The task is to find the pressure that brings the lattice parameter a of Li3Sb (Fm-3m) to 6.39 Å within 0.01 Å. I use PBE in VASP for each run. Only the following settings can be computed: 0, 1.5, 3 and 4.5 GPa.

I start at 0 GPa, which gives 6.56 Å.

With the value too high, I use the fact that pressure usually shortens the lattice parameters and pick 1.5 GPa next. This gives 6.47 Å.

The straight line through the last two runs crosses the target at about 2.8 GPa. I therefore calculate at 3 GPa, the nearest setting, which yields 6.39 Å.

I am now within the tolerance of the target and stop after three runs.